For MgZn2CdO4 (R3m), the band gap should come to 0.43 eV, within 0.01 eV. Calculations with PBEsol in Quantum ESPRESSO determine the biaxial strain in the (11-20) plane needed. Calculations are available only at the following settings: 0, +0.75, +1.5 and +2.25 %.

A first calculation at 0 % yields 0.49 eV. Starting at an extreme setting gave a value above the target. The remaining candidates therefore all lie on one side, and +1.5 % is tried next. The result is 0.43 eV. This lies within the tolerance of the target, so the search ends after two runs.